The task is to find a transverse speed of sound of 4.595 km/s, within 0.030 km/s, among 12 crystals of space group Aem2. Candidates are calculated one at a time using PET-OMAD-S in UPET. Earlier calculations give the volume per atom of each candidate:

\begin{tabular}{lr}
\hline
candidate & volume per atom (Å³) \\
\hline
ZnCd2HgSe2S2 & 25.0 \\
ZnCuAgSnTe4 & 29.7 \\
CdSiAs2 & 24.0 \\
CdCu2SnTeSe3 & 25.3 \\
Cd2SiSnAs4 & 25.9 \\
CdGeAs2 & 25.2 \\
CdCu2SnTe4 & 29.7 \\
Hg2GeSe4 & 26.0 \\
Li2HgSiSe4 & 23.9 \\
CdPbAs2 & 29.5 \\
CdCu2SnSe4 & 24.1 \\
Mo2Si3Ge & 13.7 \\
\hline
\end{tabular}

Among crystals of space group Aem2, a larger volume per atom has mostly gone with a lower transverse speed of sound in earlier results, and the search uses this as a guide.

1. We begin with ZnCuAgSnTe4, which gives 1.572 km/s.
2. This is too low, so the next candidate has a smaller volume per atom: Mo2Si3Ge, with 13.7 Å³. It gives 4.613 km/s.

The result is close enough to 4.595 km/s, and this crystal completes the search.